For SrH4O3 (Pmc2_1), I look for the biaxial strain in the (100) plane that brings the strain normal to the plane to 1.1 %, with a tolerance of 0.1 %. Each run is an optB88-vdW calculation in SIESTA. The settings at which I am able to carry out runs are -1.6, -0.8, +0.8 and +1.6 %.

I start with a run at −0.8 % and obtain 0.6 %. My result is too low at this point. Since a crystal that is stretched in a plane usually gets thinner across it, the next setting should be −1.6 %. It gives 1.1 %. That is close enough to the target of 1.1 %, and I stop after two runs.